Which of 14 crystals of space group I4/mcm that contain oxygen has a maximum zone-centre phonon frequency without LO shift of 672.8 cm⁻¹, within 9.0 cm⁻¹? The maximum zone-centre phonon frequency without LO shift is calculated for one candidate at a time. The calculations use SevenNet-0 in SevenNet.

The table lists the mean atomic mass of each candidate. These values are already known.

| candidate | mean atomic mass (u) |
|---|---|
| GaBiO3 | 65.3 |
| BaZrO3 | 55.3 |
| LuAlO3 | 50.0 |
| LaScO3 | 46.4 |
| ZnSnO3 | 46.4 |
| MgHfO3 | 50.2 |
| YAlO3 | 32.8 |
| AlGaO3 | 28.9 |
| SrTaO3 | 63.3 |
| AlInO3 | 38.0 |
| LaAlO3 | 42.8 |
| KBa4P3O | 77.5 |
| LaLuO3 | 72.4 |
| MgTiO3 | 24.0 |

Earlier results for crystals of space group I4/mcm that contain oxygen show a trend. Those with a higher mean atomic mass mostly have a lower maximum zone-centre phonon frequency without LO shift. This guides the choice.

1. The first candidate is YAlO3. Its maximum zone-centre phonon frequency without LO shift comes out at 766.4 cm⁻¹.
2. The result is above the target. A crystal with a higher mean atomic mass is needed. LaAlO3 has a mean atomic mass of 42.8 u, and it gives 730.1 cm⁻¹.
3. Draw a straight line through the last two results. It reaches the target near a mean atomic mass of 58.6 u. The closest remaining candidate is BaZrO3, with 55.3 u. Its result is 777.3 cm⁻¹.
4. The result for BaZrO3 moved away from the target. This goes against the rule of thumb. So the mean atomic mass is not all that counts. The search goes on. Since the result is too high, we move to GaBiO3, whose mean atomic mass of 65.3 u is higher. Its result is 672.3 cm⁻¹.

The search ends here. This crystal is the one sought.